The task was to find a crystal with a mean nearest-neighbour distance of 2.62 Å, within 0.01 Å, among 9 crystals with the Heusler structure that contain tin. Calculations used MACE-MPA-0 in MACE, one crystal after another.

Each candidate came with a known mean atomic mass, shown below.

| candidate | mean atomic mass (u) |
|---|---|
| LiAg2Sn | 85.35 |
| TiRu2Sn | 92.18 |
| AuPd2Sn | 132.13 |
| CuPd2Sn | 98.77 |
| Cu2AgSn | 88.42 |
| NiAg2Sn | 98.29 |
| TiFe2Sn | 69.57 |
| Ni2RuSn | 84.29 |
| MnAu2Sn | 141.90 |

For crystals with the Heusler structure that contain tin, earlier data linked mean atomic mass and mean nearest-neighbour distance. A higher mean atomic mass mostly came with a larger mean nearest-neighbour distance. That guided which candidate we tried.

1. A first calculation on MnAu2Sn gave a mean nearest-neighbour distance of 2.91 Å.
2. The result was above the target. We chose Ni2RuSn, whose mean atomic mass was lower at 84.29 u. It gave 2.62 Å.

This crystal met the target of 2.62 Å. The search ended.